The maximum zone-centre phonon frequency without LO shift of In2AsP (P-4m2) depends on the biaxial strain in the (001) plane. The aim is a value of 277.75 cm⁻¹, within 0.50 cm⁻¹. The runs use PET-OMat-S in UPET 0.3.1. Calculations are available only at 0, +0.75, +1.5 and +2.25 %.

At 0 %, the first run gives 281.60 cm⁻¹.

A value that is too high came from the first run. That run used a setting at the end of the range. The remaining candidates all lie on one side. +1.5 % comes next. The result is 274.08 cm⁻¹.

A linear estimate from the last two runs puts the target near +0.77 %. The closest setting that can be used is +0.75 %. The run there gives 277.94 cm⁻¹.

The tolerance is met. The search took three runs in total.